## Locating a crystal with a specified mean nearest-neighbour distance among crystals that contain selenium

This workflow searches 12 crystals that contain selenium for a mean nearest-neighbour distance of 2.675 Å, accepting results within 0.020 Å. Each candidate is calculated in turn with r2SCAN+D3(BJ) in the unnamed code.

The candidates, with their known values of mean atomic mass, are as follows.

| candidate | structure | mean atomic mass (u) |
|---|---|---|
| TiSe2 | R3m | 69 |
| Ta2PdSe5 | Cmcm | 108 |
| Zr2Se3S | P-3m1 | 75 |
| InCuSeS | Cc | 72 |
| MgSiSe3 | R-3 | 58 |
| Bi3SbTe2Se4 | Cm | 132 |
| BaYSe2F | P4/mmm | 81 |
| Sb4Te3Se2S | Cm | 106 |
| Zr2Se3S | Cm | 75 |
| Ga2Se3S2 | Cm | 63 |
| Se2C | rutile | 57 |
| ZrTeSe | P-3m1 | 99 |

The choice of candidate is guided by earlier results for crystals that contain selenium: in these, the mean atomic mass and mean nearest-neighbour distance mostly rise together, so a higher mean atomic mass points to a larger mean nearest-neighbour distance.

1. For the first candidate, Sb4Te3Se2S, the result is 2.882 Å.
2. Too high. The next choice is ZrTeSe, whose mean atomic mass of 99 u is lower, and it yields 2.777 Å.
3. Since the value is too high, BaYSe2F is tried next because of its lower mean atomic mass of 81 u. Its result is 2.685 Å.

The value is close enough to 2.675 Å, so this is the crystal required.